For V2Ni (antifluorite), the mean nearest-neighbour distance depends on the pressure. Using PBE in CP2K, we search for the pressure that gives 2.383 Å, within 0.005 Å. Consider only 0, 3, 6 and 12 GPa, since runs at any other setting are not possible here.

The run at 0 GPa returns 2.422 Å. The value so far is too high. Since pressure usually brings the atoms closer together, the next setting is 6 GPa. It gives 2.393 Å. The value moved toward the target but did not reach it, so we continue to 12 GPa. The result is 2.369 Å. The search ends without a setting that meets the target 2.383 Å. The results for the neighbouring settings 6 GPa and 12 GPa bracket it, yet both lie outside the tolerance. Setting 6 GPa comes closest, with 2.393 Å. By linear interpolation, the target would be reached at about 8.5 GPa.